Our question concerns TiB (Pnma): which thickness of a film with (001) faces yields a mean nearest-neighbour distance of 2.0475 Å within 0.0030 Å? We proceed by running PBE calculations in SIESTA 5.4.2. Since calculations could be done at 4.5, 6.8, 9.1 and 11.3 Å only, the question must be answered among these values.

At 4.5 Å, the starting point, the result is 1.9807 Å. The first run used a setting at the end of the available range, and its result was too low. Only settings on one side therefore remain, and the next to try is 6.8 Å, which gives 2.0223 Å. The last step went the right way but not far enough, so we move on to 11.3 Å. It gives 2.0478 Å. The result is therefore acceptable and no further runs are needed.